# Screening the band gap of crystals of two elements

Which of 13 crystals of two elements reaches a band gap of 2.765 eV, to within 0.100 eV? Candidates are calculated in turn with MGGAC in VASP. The crystal structures had been relaxed beforehand with r2SCAN.

Each candidate comes with a known mean atomic mass, listed here.

```
candidate     structure  mean atomic mass (u)
Cr3Ge          P6_3/mmc                  57.2
TaC           rock salt                  96.5
ZrO               P-62m                  53.6
Al2Co      antifluorite                  37.6
Si7Ge             P-4m2                  33.7
SiC              P6_3mc                  20.0
Ga2Te5             I4/m                 111.1
BN          zinc blende                  12.4
BaSi2         CdI2 type                  64.5
Si7Sn             P-4m2                  39.4
MgC2           P4_2/mnm                  16.1
SnPb              I-4m2                 163.0
HgTe        zinc blende                 164.1
```

The choice is guided by earlier results for crystals of two elements: in these, a higher mean atomic mass mostly comes with a smaller band gap. First, BN is calculated, giving a band gap of 5.442 eV. The next candidate, TaC, has a higher mean atomic mass of 96.5 u, chosen because the last result was too high. Its result is 0.000 eV. Joining the last two points by a straight line gives about 53.8 u as the mean atomic mass for the target. Among those left, ZrO at 53.6 u is nearest, with a result of 0.000 eV. The next candidate, MgC2, has a lower mean atomic mass of 16.1 u, chosen because the last result was too low. Its result is 3.251 eV. A straight line through the last two results puts the target at a mean atomic mass of about 21.7 u. Of the remaining candidates, SiC comes nearest with 20.0 u and gives 2.772 eV. With this result the crystal sought is found, and no further candidates are examined.